### Which pressure brings BeTe (zinc blende) to the wanted shortest interatomic distance

I searched for the pressure at which the shortest interatomic distance of BeTe (zinc blende) is 2.40 Å, give or take 0.01 Å, using PBE in the unnamed code. The setup allows runs at -2, -1, 0, 0.9, 2.1, 4.5, 9, 15, 22.5 and 30 GPa, but not at any other setting.

The run at 0 GPa came first, with 2.45 Å. With the current value too high, and given that pressure usually brings the atoms closer together, the sensible next step was 2.1 GPa. It produced 2.42 Å. Going by a straight line through the last two points, about 3.50 GPa should hit the target. The nearest setting, 4.5 GPa, gave 2.40 Å. This lands close enough to the target of 2.40 Å, and the search ended after three runs.